**Which of the crystals that contain phosphorus has the desired estimated Vickers hardness?**

Which of 10 crystals that contain phosphorus has an estimated Vickers hardness of 5.1 GPa, within 0.1 GPa? To find out, the estimated Vickers hardness is calculated for one candidate at a time with PBEsol in the unnamed plane-wave code.

Earlier calculations give the formation energy of each candidate, and these values are listed in the table below.

```
candidate          formation energy (eV/atom)
Ga4In2As3P3 (P1)                       −0.290
Al5InSbAs4P (Cm)                       −0.340
AlGa5As3P2N (Pm)                       −0.279
Ga4SbAsP2 (I-42m)                      −0.273
Al2In2As3P (Pm)                        −0.315
GaIn3Sb2P2 (R3m)                       −0.126
Al7As6P (R3m)                          −0.454
Al3P2N (Cmc2_1)                        −0.780
GaIn6P7 (R3m)                          −0.222
GaIn3P4 (Cm)                           −0.242
```

In earlier results for crystals that contain phosphorus, a higher formation energy has mostly been accompanied by a lower estimated Vickers hardness. We use this trend to decide which of the candidates to examine.

For the first candidate, Ga4SbAsP2, the estimated Vickers hardness is found to be 6.6 GPa. That result is too high, so a crystal with a higher formation energy comes next: GaIn3Sb2P2, whose formation energy is −0.126 eV/atom. It gives 4.1 GPa. The linear estimate based on the two most recent results is a formation energy of about −0.185 eV/atom. GaIn6P7 comes closest among the remaining crystals, at −0.222 eV/atom, and gives 5.1 GPa. Because this result meets the target of 5.1 GPa within the tolerance, this crystal is the one the search was after.